The aim was to find the biaxial strain in the (0001) plane at which the density of In2Ni3PBr (R3m) reached 7.41 g/cm³, within 0.02 g/cm³. Each run was a PBEsol calculation in VASP. The calculations could be set up only at the following settings: -2, -1, 0, +1 and +2 %.

At 0 %, the first result was 7.50 g/cm³. The value so far was too high. Since stretching a crystal usually lowers its density, the next run used +2 %, which gave 7.31 g/cm³. A linear estimate from the last two runs put the target at about +0.9 %, so the next run was at +1 %, the closest setting available. It gave 7.41 g/cm³. That value was close enough to 7.41 g/cm³, and the search stopped there, having taken three runs.